**Which thickness of a film with (11-20) faces gives BeO (wurtzite) the wanted electron affinity**

To find the thickness of a film with (11-20) faces that gives BeO (wurtzite) an electron affinity of 1.473 eV within 0.009 eV, I ran PBEsol calculations in Quantum ESPRESSO. We can only run the calculations at 5.4, 8.1, 10.8 and 13.5 Å.

The first setting is 13.5 Å. The result is 1.285 eV. With the first run at the limit of the range giving a value that was too low, every remaining setting lies on one side of it. Next in line was 8.1 Å, which gave 1.346 eV. The last step went the right way but not far enough, so the next run is at 5.4 Å, further on. It gives 1.474 eV. The result is within the tolerance. The search is finished after three runs.